### The density of states at the Fermi level across crystals of two elements and the choice of a candidate

The task is to identify, among 16 crystals of two elements, a crystal whose density of states at the Fermi level equals 0.633 states/eV per atom within 0.050 states/eV per atom. Calculations are performed with r2SCAN+rVV10 in VASP 6.6.1 for one candidate at a time. Values of the mean nearest-neighbour distance from earlier calculations are available for all candidates and are listed below.

| candidate | mean nearest-neighbour distance (Å) |
|---|---|
| TiW (Cmmm) | 2.7297 |
| FeNi3 (Cu3Au type) | 2.4777 |
| NbN (WC type) | 2.2272 |
| CrN (rock salt) | 2.0914 |
| TaN (P-62m) | 2.0825 |
| TaN (zinc blende) | 2.0494 |
| TiN (rock salt) | 2.1159 |
| MoN (WC type) | 2.1785 |
| MnNi3 (Cu3Au type) | 2.5029 |
| TaN (NiAs type) | 2.2315 |
| TaW (Cmmm) | 2.7687 |
| Ni3Pt (Cu3Au type) | 2.5553 |
| VN (WC type) | 2.0528 |
| TiTe2 (CdI2 type) | 2.7683 |
| ZrN (rock salt) | 2.2904 |
| HfN (rock salt) | 2.2524 |

Earlier results for crystals of two elements show that those with a larger mean nearest-neighbour distance mostly also have a higher density of states at the Fermi level, and this guides the choice of the next candidate. The search starts with MoN, whose density of states at the Fermi level is calculated to be 0.520 states/eV per atom. The result is below the target, so we continue with TaN (NiAs type), a candidate with a larger mean nearest-neighbour distance (2.2315 Å), and obtain 0.262 states/eV per atom. For TaN (NiAs type) the result departs from the target instead of approaching it, so the mean nearest-neighbour distance cannot be all that matters. The search goes on from here. To raise the value toward the target, a crystal with a larger mean nearest-neighbour distance is chosen next: FeNi3, at 2.4777 Å, which gives 0.648 states/eV per atom. The crystal therefore matches the target within the tolerance and is the one the search was looking for.